### Identification of a crystal with a prescribed mean nearest-neighbour distance among crystals that contain tantalum

Among 12 crystals that contain tantalum, a crystal with a mean nearest-neighbour distance of 2.013 Å within 0.030 Å is sought. The candidates are calculated one after another with optB86b-vdW in VASP 6.6.1.

The following table gives the mean atomic mass of every candidate, which is known in advance.

| candidate | structure | mean atomic mass (u) |
|---|---|---|
| TaNbC | P-3m1 | 95.3 |
| TaB2 | P6/mmm | 67.5 |
| TaAlCN | P3m1 | 58.5 |
| Ta2VN3 | Amm2 | 75.8 |
| ZrTaC2 | R-3m | 74.0 |
| Ta2W3C5 | P-6m2 | 97.3 |
| TaCd2SbAs4 | Pmm2 | 103.4 |
| HfTi2TaN4 | Pmm2 | 63.9 |
| Ta2NbCN2 | P3m1 | 82.5 |
| TaAg2Pt2 | Cm | 157.4 |
| LiTa3 | Pm-3n | 137.4 |
| TaAlFe2 | Heusler | 79.9 |

In earlier results for crystals that contain tantalum, crystals with a higher mean atomic mass were mostly found to have a larger mean nearest-neighbour distance, and this was taken into account in choosing the next candidate.

Calculation of TaAlFe2 as the first candidate yields 2.545 Å.

To lower the result, a crystal with a lower mean atomic mass is selected: TaAlCN (58.5 u). Its calculation yields 1.994 Å.

This crystal meets the target within the tolerance and is thus the one being looked for.